Finding the pressure that gives AlGaO3 (R-3) a chosen band gap

PBE calculations in ABINIT 10.8.3 are used to find the pressure at which the band gap of AlGaO3 (R-3) equals 4.28 eV to within 0.03 eV. Runs are available at 0, 4, 8 and 12 GPa and at no other settings.

The search opens with a run at 0 GPa, which gives 3.73 eV. With the starting setting at the edge of what is available and its result below the target, the search can only proceed in one direction. It moves to 8 GPa, where the calculation returns 4.11 eV. A straight line through the last two runs reaches the target at about 11.6 GPa. The nearest available setting is 12 GPa, which gives 4.29 eV. The result is close enough to the target of 4.28 eV, and no further runs are needed.

Below is a summary of all runs described in this section, in the order in which they were carried out.

<table>
<tr><th>pressure (GPa)</th><th>band gap (eV)</th></tr>
<tr><td>0</td><td>3.73</td></tr>
<tr><td>8</td><td>4.11</td></tr>
<tr><td>12</td><td>4.29</td></tr>
</table>